## Searching crystals that contain boron for a wanted elastic constant C11

The task is to find, among 11 crystals that contain boron, a crystal with an elastic constant C11 of 441.7 GPa give or take 20.0 GPa. We work through the candidates one by one, using PET-OMAD-S in UPET. From earlier calculations, we already know the formation energy of each candidate. The table below lists these values.

\begin{tabular}{lrr}
\hline
candidate & structure & formation energy (eV/atom) \\
\hline
AlBN2 & P-4m2 & -1.093 \\
TaNbB2 & P4/mmm & -0.612 \\
InBSb2 & P-4m2 & 0.358 \\
Li2BC2 & I4/mmm & 0.770 \\
InBSb2 & R3m & 0.412 \\
SrHfB4C4 & P4/m & -0.239 \\
ScB2C2 & P4/mbm & -0.415 \\
B4SbP3 & P-43m & -0.141 \\
LaYRu6B4 & P6/mmm & -0.423 \\
BSi2Sb & I-42d & 0.112 \\
Al2BSb2As & P3m1 & 0.063 \\
\hline
\end{tabular}

We can use what earlier results tell us about crystals that contain boron. In these, the ones with a higher formation energy mostly have a lower elastic constant C11, and this steers the search.

1. Starting with BSi2Sb, we find an elastic constant C11 of 156.1 GPa.
2. The result is below the target. We therefore move to a lower formation energy and try LaYRu6B4 (-0.423 eV/atom), which gives 325.1 GPa.
3. Drawing a straight line through the last two results, we expect the target near a formation energy of -0.792 eV/atom. The closest remaining candidate is TaNbB2, at -0.612 eV/atom, which gives 445.2 GPa.

This is the crystal we were looking for.